# Finding the pressure that gives NiAu3 (Cu3Au type) the wanted density

For NiAu3 (Cu3Au type), we search for the pressure that gives a density of 17.223 g/cm³, within 0.040 g/cm³. Each run uses PBE in VASP. We can run the calculations only at 0, 2, 4, 6 and 8 GPa.

At 4 GPa, the first calculation yields 17.042 g/cm³. With the value too low, we turn to 6 GPa, because pressure raises the density. This run gives 17.235 g/cm³. The result falls within the tolerance, and we stop after two runs.